A crystal with a chosen effective electron mass among crystals that contain antimony

Among 10 crystals that contain antimony, we look for one with an effective electron mass of 1.35 mₑ, within 0.05 mₑ. Each candidate is calculated in turn with PBE in CP2K 2026.2. Earlier calculations give the minimum direct gap of each candidate:

| candidate | structure | minimum direct gap (eV) |
|---|---|---|
| GaSbTe3 | Cc | 0.61 |
| Al3GaSb2P2 | P-4m2 | 0.80 |
| TaSbO5 | Amm2 | 1.26 |
| TaSbP4O10 | Pc | 1.62 |
| LuSbN2F2 | P-4m2 | 0.40 |
| TaV2SbO10 | P4 | 1.68 |
| Li2SbOF5 | P3_1 | 2.32 |
| AlB2Sb3 | Imm2 | 0.59 |
| KNaNbSbO6 | F-43m | 2.09 |
| Cs3Sb | Fm-3m | 0.92 |

Previous work on crystals that contain antimony shows that their minimum direct gaps and effective electron masses mostly increase together, which guides the selection. The calculation for AlB2Sb3, the first candidate, gives 0.29 mₑ. To raise the result, we choose TaV2SbO10, whose minimum direct gap of 1.68 eV is larger. The calculation gives 1.32 mₑ. The search stops here, since this crystal meets the requirement. It took two runs.